# Finding the right electron affinity among films with (10-10) faces

Which of 8 films with (10-10) faces has an electron affinity of 2.43 eV, within 0.08 eV? We calculate the electron affinity for one candidate at a time with RPBE in SIESTA. The geometries were taken from an earlier relaxation carried out with PBEsol.

Earlier calculations give the band gap of each candidate, as listed below.

```
candidate           crystal structure             film  band gap (eV)
Ga3As2P(10-10)                 P6_3mc            6.8 Å            1.3
MgS(10-10)                     P6_3mc           10.4 Å            2.7
Ge(10-10)                         R-3  9.3 Å, H-capped            0.4
Sr4Se3S(10-10)                   R-3m            6.3 Å            1.4
K2GeF6(10-10)                   P-3m1            9.7 Å            6.2
AlGa3In2As6(10-10)               P31m           18.4 Å            1.0
SiC(10-10)                     P6_3mc  5.3 Å, H-capped            3.3
BN(10-10)                    wurtzite            8.8 Å            3.8
```

The choice is guided by earlier results for films with (10-10) faces: those whose band gap is larger mostly have an electron affinity that is smaller.

1. The first candidate is K2GeF6(10-10), with an electron affinity of 0.75 eV.
2. The value falls short, so we move to SiC(10-10), with a smaller band gap of 3.3 eV, and obtain 1.77 eV.
3. A linear estimate through the two most recent results gives a band gap of about 1.4 eV. Of the candidates still available, Sr4Se3S(10-10) lies nearest at 1.4 eV, and its result is 2.44 eV.

This is the crystal we were looking for, so the search stops here.